Using PBE in VASP, we calculate the formation energy of 11 crystals that contain strontium one after the other until one reaches -3.0089 eV/atom within 0.0900 eV/atom.

Earlier calculations give the mean nearest-neighbour distance of each candidate, as the following table lists.

| candidate | mean nearest-neighbour distance (Å) |
|---|---|
| Ba3SrBiSb (Imm2) | 3.58 |
| Sr2ScRuO6 (R-3) | 2.10 |
| Sr2ZrRuO6 (P4/mcc) | 2.15 |
| SrAg2 (Imma) | 3.00 |
| SrSnSe2 (Imma) | 3.09 |
| SrLiLaTi3O9 (P3m1) | 2.00 |
| NaSrLaTi4PbO12 (P-42m) | 2.10 |
| Sr2TiVO6 (P4/mmm) | 2.10 |
| SrLi3GaTe4 (P-43m) | 2.80 |
| Sr4Te3Se (Pm-3m) | 3.32 |
| Sr4ZrTi3O12 (Im-3m) | 2.14 |

For crystals that contain strontium, previous results indicate that mean nearest-neighbour distance and formation energy mostly rise together, so that a larger mean nearest-neighbour distance points to a higher formation energy. This serves as a guide in the search.

For SrAg2, our first candidate, the calculation yields -0.3112 eV/atom. The value lies above the target. We therefore choose SrLiLaTi3O9, with a smaller mean nearest-neighbour distance of 2.00 Å, and obtain -3.0780 eV/atom. With this crystal the search reaches its goal. It takes two runs in all.